Using PET-OMat-S in UPET, we searched for the biaxial strain in the (010) plane at which the volume per atom of Si2GeC (Cm) came to 14.9 Å³, within 0.1 Å³. The only settings at which runs could be carried out were -3.6, -2.4, -1.2 and 0 %.

The first setting tried was -2.4 %, and the result was 14.7 Å³. At this point the value was too low. From physics, stretching a crystal usually gives it more volume. Following this, 0 % was run next and gave 15.2 Å³. A linear estimate from the last two runs put the target at about -1.4 %. The closest setting available was -1.2 %, and the run there gave 14.9 Å³. This result was close enough to the target of 14.9 Å³, and the search was stopped after three runs.

The runs were recorded in the table below in the same order as they were made.

| strain (%) | volume per atom (Å³) |
|---|---|
| -2.4 | 14.7 |
| 0 | 15.2 |
| -1.2 | 14.9 |